Which of 10 crystals of space group Pm that contain molybdenum has a density of states near the Fermi level of 0.44 states/eV per atom, within 0.02 states/eV per atom? The density of states near the Fermi level is computed one candidate at a time with PBE in CP2K 2026.2. Here are the candidates with their volume per atom, taken from earlier calculations:

| candidate | volume per atom (Å³) |
|---|---|
| TiNiMo2Si4 | 13.821 |
| TiMoS5 | 23.230 |
| HfMoS5 | 24.240 |
| Ti3MoSi4 | 14.713 |
| NbW2Mo | 16.463 |
| ZrMoS5 | 24.396 |
| Ti2Mo2Si3Ge | 15.360 |
| TiCo3Ru3Mo | 13.022 |
| NbMo3Si3Ge | 15.665 |
| TaCo3Ru3Mo | 13.264 |

Going by past results for crystals of space group Pm that contain molybdenum, those with a larger volume per atom mostly show a lower density of states near the Fermi level, and the candidate is chosen accordingly.

I started with TiNiMo2Si4. Its density of states near the Fermi level comes out as 0.49 states/eV per atom. Since the value is too high, the next candidate is Ti2Mo2Si3Ge, whose volume per atom is larger (15.360 Å³). Result: 0.56 states/eV per atom. That went against the rule of thumb: Ti2Mo2Si3Ge is further from the target, so more than the volume per atom matters. Since the value is too high, the next candidate is NbW2Mo, whose volume per atom is larger (16.463 Å³). Result: 0.43 states/eV per atom. That is the one, so no further candidates need to be checked.